Which of the crystals that contain tellurium has the wanted refractive index

The question is which of 10 crystals that contain tellurium has a refractive index of 1.996, within 0.040. I calculate the refractive index with LDA in VASP 6.6.1, one candidate at a time.

Here is the band gap for each candidate, as known from earlier calculations.

```
candidate,structure,band gap (eV)
Al2CdTe4,I-4,1.6
Th2TeN2,I4/mmm,1.5
Mg3BeTe4,P-43m,2.4
Rb2TeCl6,Fm-3m,2.2
Mg4TeSe2S,Amm2,1.6
TeO3,R-3c,1.4
CsYTe2,R-3m,1.0
MgBe3Te4,P-43m,1.9
Li2TeO3,Cc,2.6
SrCaTe2,R-3m,1.3
```

Earlier results for crystals that contain tellurium show that those with a larger band gap mostly have a lower refractive index, and I use that to guide the choice.

1. My first calculation is for Mg3BeTe4 and gives 2.479.
2. That is too high, so I take a crystal with a larger band gap next: Li2TeO3, whose band gap is 2.6 eV. It gives 2.023.

This meets the target 1.996 within the tolerance, and the search ends with this crystal.